To identify which of 12 films with (11-20) faces that contain cobalt has a surface energy of 2.3 J/m², within 0.1 J/m², candidates are calculated singly with SevenNet-0 in SevenNet.

For each candidate, the mean nearest-neighbour distance from previous calculations is given in the table below.

| candidate | crystal structure | film | mean nearest-neighbour distance (Å) |
|---|---|---|---|
| Co2NiSi6(11-20) | P-3m1 | 7.5 Å | 2.29 |
| CoPt(11-20) | R-3m | 5.3 Å | 2.51 |
| MnCo(11-20) | WC type | 4.9 Å | 2.43 |
| CoPtO2(11-20) | R-3m | 7.0 Å | 1.91 |
| ZnCoSO(11-20) | P3m1 | 6.9 Å | 2.00 |
| CoAgSi4(11-20) | R-3m | 5.7 Å | 2.29 |
| Al2GaCo2(11-20) | P3m1 | 6.0 Å | 2.39 |
| ZnCo3Si5(11-20) | P3m1 | 3.8 Å | 2.29 |
| MnCoGe(11-20) | P6_3/mmc | 6.1 Å | 2.43 |
| Ti2CoNi2Si4(11-20) | P3m1 | 7.7 Å | 2.33 |
| CoNiCu(11-20) | P3m1 | 3.8 Å | 2.35 |
| CoNiSi4(11-20) | R-3m | 3.7 Å | 2.29 |

As a guide, earlier data on films with (11-20) faces that contain cobalt show that the surface energy is mostly higher for those whose mean nearest-neighbour distance is larger.

The search starts with Al2GaCo2(11-20), which gives 1.5 J/m². With the result too low, the search turns to a larger mean nearest-neighbour distance. CoPt(11-20), with 2.51 Å, gives 2.3 J/m². The search ends here, since this crystal meets the target within the tolerance.